The strain along [001] under uniaxial stress at which the mean nearest-neighbour distance of TiGaCu6 (P4/mmm) equals 2.5972 Å within 0.0009 Å is sought. Calculations are carried out with SevenNet-l3i5 in SevenNet 0.13.0. No setting other than 0, +0.75, +1.5 and +2.25 % can be used in a run.

The search is started at 0 %, where 2.5863 Å is found. So far the result is too low. It is known that stretching a crystal usually moves its atoms apart. The search is therefore moved to +1.5 %, and 2.5956 Å is obtained. The last step went in the right direction but not far enough, so the next run is made further on, at +2.25 %. It gives 2.6002 Å. The target of 2.5972 Å is bracketed by the results for +1.5 % and +2.25 %, two adjacent settings, and no further setting can be tried. Since neither result is within the tolerance, the search is ended without a match. The closest result, 2.5956 Å, belongs to +1.5 %. Interpolating linearly gives about +1.76 % for the target.